Which of the 8 crystals that contain molybdenum has a mean nearest-neighbour distance of 2.469 Å, within 0.030 Å? We calculate the mean nearest-neighbour distance of one candidate after another with rev-vdW-DF2 in VASP 6.6.1.

For each candidate, the mean atomic mass is known in advance, as the following table shows.

```
candidate    structure  mean atomic mass (u)
TaMoTe4          P-6m2                131.22
NiMo           WC type                 77.32
MoO2            rutile                 42.65
W3MoTeSe2S5         Pm                 91.11
MoSiN2F4          Amm2                 28.51
W2Mo2Te6SeS         Cm                119.68
Nb2WMoSe8         Pmm2                 91.45
Mo3SnS8          P-6m2                 55.25
```

Earlier results for crystals that contain molybdenum show that those with a higher mean atomic mass mostly have a larger mean nearest-neighbour distance, and we use this to guide the choice of the next candidate. The first candidate is W2Mo2Te6SeS, whose mean nearest-neighbour distance comes out at 2.637 Å. Since the result is above the target, we turn to a crystal with a lower mean atomic mass, namely W3MoTeSe2S5 (91.11 u). It gives 2.460 Å. This crystal satisfies the target of 2.469 Å, which ends the search.